### Finding the thickness of a film with (11-20) faces that gives ZrHfN2 (P-6m2) its desired density of states near the Fermi level

The aim here is to find the thickness of a film with (11-20) faces at which ZrHfN2 (P-6m2) attains a density of states near the Fermi level of 0.53 states/eV per atom, to within 0.01 states/eV per atom. The answer comes from calculations with PBE, run in CP2K 2026.2. Relaxation of the crystal structures preceded these calculations and was carried out with PBEsol. Within this study, a crystal can be computed at 4.7, 6.3, 7.9 and 9.4 Å only.

A first calculation at 4.7 Å yields 0.64 states/eV per atom. Since the first run already used an extreme setting and its result came out too high, there was no choice about the direction of the next step. That step was 6.3 Å, with a result of 0.56 states/eV per atom.

Since the value is approaching the target but has not reached it, the following run is at 7.9 Å. It returns 0.53 states/eV per atom. The result falls within the tolerance, which concludes the search.